# LiCl (rock salt): finding the pressure that gives the wanted lattice parameter a

The task: find the pressure at which LiCl (rock salt) has a lattice parameter a of 4.88 Å, within 0.01 Å. We use PBEsol in VASP for each run. The calculations can be done at 0, 2.5, 5 and 7.5 GPa. No other settings are available.

The first try is at 0 GPa, and it gives 5.06 Å. The last value was too high. Since pressure usually shortens the lattice parameters, the right move is toward 5 GPa. The result there is 4.88 Å. This is close enough to the target of 4.88 Å, and we stop after two runs.